## Locating the biaxial strain in the (100) plane at which ZrTiPb2O6 (P4mm) attains a required density

This section describes a search for the biaxial strain in the (100) plane at which the calculated density of ZrTiPb2O6 (P4mm) equals 8.071 g/cm³ within 0.020 g/cm³. All runs used rev-vdW-DF2 as implemented in CP2K. Runs are available at -3, -2, -1 and 0 % and at no other settings.

A calculation at 0 % gives a value of 7.745 g/cm³.

The value obtained so far is too low. Since stretching a crystal usually lowers its density, the next run was made at -2 %, which gives 7.961 g/cm³.

A straight line through the last two runs reaches the target at about -3.0 %. The nearest available setting is -3 %, which gives 8.070 g/cm³.

As this falls within the tolerance, the search stops, having taken three runs in total.

The runs discussed in this section are tabulated below in order of execution.

| strain (%) | density (g/cm³) |
|---|---|
| 0 | 7.745 |
| -2 | 7.961 |
| -3 | 8.070 |